We looked for a crystal among 11 crystals of two elements whose Debye temperature is 529.7 K, with a tolerance of 20.0 K. Each candidate was calculated in turn with LDA in SIESTA.

From earlier calculations we already know the volume per atom for every candidate. These values are shown here:

```
candidate	structure	volume per atom (Å³)
VC	rock salt	8.629
RuSi	P2_13	12.767
Au3Sn	Cu3Au type	18.177
AuSn	CsCl type	20.612
HfSe2	Pa-3	22.562
ZrS	WC type	17.038
Na3As	P6_3/mmc	23.419
Si5Sn	P3m1	21.930
AuPd	P4/mmm	15.266
Al2Co	antifluorite	14.314
Ag3Pd	P-6m2	15.566
```

Earlier results for crystals of two elements show that those with a larger volume per atom mostly have a lower Debye temperature. We used this to guide which candidate to try.

First we calculated Ag3Pd: 276.0 K.

The value is below the target, so we picked RuSi, which has a smaller volume per atom (12.767 Å³). Its result is 527.3 K.

Since this is within the tolerance of the target, we can stop here.